We have 12 crystals that contain magnesium and want the one whose Debye temperature is 417.5 K, give or take 20.0 K. Each candidate is calculated separately with MACE-MPA-0 in MACE.

The table below gives the known mean atomic mass of each candidate.

```json
[
  {"candidate": "MgZn3TeS3 (Amm2)", "mean atomic mass (u)": 56},
  {"candidate": "Mg2SiGeN4 (Pc)", "mean atomic mass (u)": 26},
  {"candidate": "Mg4SiGeO8 (P3m1)", "mean atomic mass (u)": 23},
  {"candidate": "MgCuO2 (R3m)", "mean atomic mass (u)": 30},
  {"candidate": "Mg4ZnO5 (I4/mmm)", "mean atomic mass (u)": 24},
  {"candidate": "MgHg3S2O2 (P3m1)", "mean atomic mass (u)": 90},
  {"candidate": "Mg6TeSe5 (P31m)", "mean atomic mass (u)": 56},
  {"candidate": "Mg8Hg4Te7Se4S (P3m1)", "mean atomic mass (u)": 93},
  {"candidate": "Mg2In2O5 (P6_3/mmc)", "mean atomic mass (u)": 40},
  {"candidate": "Mg2BeSeS2 (P3m1)", "mean atomic mass (u)": 33},
  {"candidate": "MgGa3 (Cu3Au type)", "mean atomic mass (u)": 58},
  {"candidate": "CaMg9Fe2 (P6/mmm)", "mean atomic mass (u)": 31}
]
```

Earlier results for crystals that contain magnesium show that those with a higher mean atomic mass mostly have a lower Debye temperature. That is a useful guide when choosing the next candidate.

The calculation for Mg8Hg4Te7Se4S, the first candidate, gives 179.0 K.

Too low. A lower mean atomic mass should help, so MgZn3TeS3 is next, with a mean atomic mass of 56 u, and it gives 269.0 K.

The result is below the target, so I moved to a crystal with a lower mean atomic mass, namely Mg2In2O5 (40 u). That gives 410.4 K.

So this crystal is the one, found after three runs.